## Pressure required for a given density of Rb4PdPtF12 (R-3m)

This search looks for the pressure that gives Rb4PdPtF12 (R-3m) a density of 5.241 g/cm³, allowing 0.050 g/cm³. All runs are done in VASP 6.6.1 with PBE. The available settings are restricted to 0, 1.5, 3 and 6 GPa.

Run 1 is made at 3 GPa. Result: 4.856 g/cm³. The current value is too low. Since pressure raises the density, the next run moves to 6 GPa, which gives 5.262 g/cm³. That lies within the tolerance, so no further run is needed. Total: two runs. Interpolation between the runs places an exact value of 5.241 g/cm³ at about 5.84 GPa.